The aim was to identify which of 9 crystals that contain scandium had an effective electron mass of 3.11 mₑ within 0.10 mₑ. Candidates were calculated one after the other with RPBE in VASP.

The band gap of each candidate, known from earlier calculations, is listed below.

```
candidate,structure,band gap (eV)
ScVSi2O8,I-4m2,0.95
Sc2SO2,I4/mmm,1.76
ScZnAlC2,P-4m2,0.61
Sc3In2N5,I4/mmm,0.47
Sc5InN6,P2/m,0.61
Sc2SeO2,I4/mmm,1.19
YScAl2N4,R3m,0.44
ScAl2InN4,R3m,1.59
Sc5GaN6,P2/m,0.42
```

Earlier results for crystals that contain scandium showed that those with a larger band gap mostly had a larger effective electron mass. This trend guided the choice of candidates.

The search started with YScAl2N4 and obtained 0.34 mₑ.

As the result was too low, Sc2SeO2 followed, with a larger band gap of 1.19 eV. It gave 3.04 mₑ.

The search among crystals ended here, as this candidate matched the target within the tolerance.